I sought the strain along [100] under uniaxial stress at which the uniaxial stress of LiHO (P4/nmm) reaches −0.456 GPa within 0.090 GPa, using PBE+D3 calculations in CP2K 2026.2. Calculations can be carried out only at the following settings: -1.5, -0.75, +0.75 and +1.5 %.

The initial calculation at +0.75 % resulted in 0.466 GPa. It is known that more stretching needs more tensile stress. As my value so far was too high, I moved to −1.5 %, where the calculation gave −0.953 GPa.

The last two runs, joined by a straight line, point to about −0.71 %. At −0.75 %, the closest available setting, I obtained −0.483 GPa. With this value inside the tolerance, I stopped the search after three runs in total.